Adjusting strain along [001] under uniaxial stress to set the density of Sc2O3 (C2/m)

For Sc2O3 (C2/m), the strain along [001] under uniaxial stress giving a density of 3.80 g/cm³, within 0.01 g/cm³, was sought. The runs used r2SCAN in VASP 6.6.1. Runs were available for -3.6, -2.4, -1.2 and 0 %, and only for these.

The run at -2.4 % came first and yielded 3.83 g/cm³. The result up to this point was too high, and stretching a crystal usually lowers its density. The search accordingly moved to -1.2 %, where the value was 3.80 g/cm³. With this the target of 3.80 g/cm³ was met within the tolerance, and the search stopped.